Using UPET 0.3.1 with PET-MAD-S 1.6, we search for the biaxial strain in the (001) plane that brings the volume per atom of TiCd (P4/nmm) to 19.17 Å³ within 0.02 Å³. No setting other than 0, +1, +2 and +3 % can be sampled.

The first run, at 0 %, gives 18.85 Å³. +1 % is chosen next because the value is too low and stretching a crystal usually gives it more volume. This run gives 18.98 Å³. A straight line through the last two runs reaches the target at about +2.5 %. The nearest available setting, +2 %, gives 19.06 Å³. The last two results, joined by a straight line, meet the target at roughly +3.4 %. At +3 %, the nearest setting, the calculation yields 19.17 Å³. No further adjustment is required, as this result meets the tolerance.